The aim of this search is to find the biaxial strain in the (001) plane at which the strain normal to the plane of Y2Tl2S3O (Pm) reaches 1.553 %, within 0.200 %. Each run is a PBEsol calculation in VASP. Runs are available only at the following settings: -2, -1, +1 and +2 %.

Starting at +2 %, the calculation returns -1.664 %. So far the value is too low. It is known that a crystal that is stretched in a plane usually gets thinner across it, and this points to -1 % as the next setting. The run there returns 0.802 %. The last two results define a straight line that reaches the target at about -1.9 %. Since the closest setting available is -2 %, the next run uses it and gives 1.577 %. With this result inside the tolerance, the workflow stops, having used three runs in total.